**Finding the share of Li replaced by K that gives LiF (rock salt) a chosen transverse speed of sound**

The share of Li replaced by K is varied until the transverse speed of sound of LiF (rock salt), calculated with PBEsol in Quantum ESPRESSO 7.5, lies within 0.080 km/s of 3.384 km/s. Calculations are available only at 0, 25, 50, 75 and 100 %.

At 0 %, the first run gives 4.422 km/s. At the first setting, which lies at one end of those available, the value is too high. It follows that the next candidate is 50 %. This run gives 3.165 km/s. Between 0 % and 50 % the target must be crossed, so 25 % comes next. It gives 3.578 km/s. The target of 3.384 km/s falls between the results for the adjacent settings 25 % and 50 %, and neither is within the tolerance. Interpolation gives about 37 %. Of the settings available, 25 % is closest, with 3.578 km/s.

The table below lists all runs in the order in which they were made.

| share replaced (%) | transverse speed of sound (km/s) |
|---|---|
| 0 | 4.422 |
| 50 | 3.165 |
| 25 | 3.578 |